The biaxial strain in the (001) plane at which SiGe (zinc blende) reaches a target density

This section looks at the density of SiGe (zinc blende). We look for the biaxial strain in the (001) plane where it equals 4.03 g/cm³, within 0.01 g/cm³. All runs use Tersoff in LAMMPS 22 Jul 2025. The runs are limited to -2.25, -1.5, -0.75 and 0 %.

We begin with a run at 0 %. It gives 3.93 g/cm³.

It is known that stretching a crystal usually lowers its density. The current value is too low, so the next setting was −1.5 %. This run gave 4.00 g/cm³.

A linear estimate from the last two runs gives about −2.14 %. The closest setting we have is −2.25 %. The run there gives 4.04 g/cm³.

This is within the tolerance of the target, so the search ends.